**Tuning the density of KBiF6 (P4_2/mcm) by biaxial strain in the (110) plane**

Using VASP 6.6.1 with PBEsol, runs at several values of the biaxial strain in the (110) plane are made until the density of KBiF6 (P4_2/mcm) is within 0.01 g/cm³ of 4.09 g/cm³. Runs are available only at the following settings: -3, -1.5, 0, +1.5 and +3 %.

The search starts at 0 %, which gives 4.21 g/cm³. At this point the value is too high. We know that stretching a crystal usually lowers its density. Following that, the next choice is +1.5 %, and the result is 4.15 g/cm³. The last two runs, joined by a straight line, give an estimate of about +3.0 %. The next run therefore goes to +3 %, the nearest available setting, giving 4.09 g/cm³. This is close enough to 4.09 g/cm³, so no further runs are needed.